Out of 8 crystals of space group Fm-3m, which one has a transverse speed of sound of 2.495 km/s, to within 0.060 km/s? I calculated the candidates one by one with GFN1-xTB in tblite 0.8.0.

Earlier calculations give the volume per atom for every candidate, listed below.

| candidate | volume per atom (Å³) |
|---|---|
| TiRh7 | 14.173 |
| Ir7Sb | 14.156 |
| Rh7W | 14.420 |
| Pt7Sn | 16.642 |
| TiIr7 | 14.956 |
| Ir7W | 15.264 |
| AlPd7 | 15.406 |
| Rh7Sn | 13.954 |

In crystals of space group Fm-3m, the volume per atom and transverse speed of sound have tended to move in opposite directions in earlier results: a larger volume per atom mostly means a lower transverse speed of sound. That guides the search.

I started with Pt7Sn, whose transverse speed of sound comes out as 0.847 km/s. Too low, so the next choice is TiIr7, whose volume per atom is smaller at 14.956 Å³. The result is 2.627 km/s. Fitting a straight line to the last two results suggests a volume per atom of about 15.081 Å³. Among the remaining candidates, Ir7W (15.264 Å³) is nearest, and it gives 2.478 km/s. So Ir7W is the answer, with 2.478 km/s. In total this needed three runs.